Tuning the volume per atom of MgTl (CsCl type) by share of Tl replaced by Ag

The question is which share of Tl replaced by Ag brings the volume per atom of MgTl (CsCl type) to 17.9 Å³, with a tolerance of 0.3 Å³. It is answered with PBEsol calculations in VASP. Only the following settings can be computed: 0, 25, 75 and 100 %.

At 0 %, the first calculation gives 23.6 Å³. The first run used the setting at one end of the range. Its value was too high. Only settings on one side are left, so 75 % is next. It gives 18.9 Å³.

A linear estimate based on the last two runs gives roughly 91 %. The next run uses 100 %, nearest to that, and yields 17.7 Å³. The run at 100 % gives 17.7 Å³, which meets the target of 17.9 Å³ after three runs.

The table below lists all runs described above in the order they were performed.

| share replaced (%) | volume per atom (Å³) |
|---|---|
| 0 | 23.6 |
| 75 | 18.9 |
| 100 | 17.7 |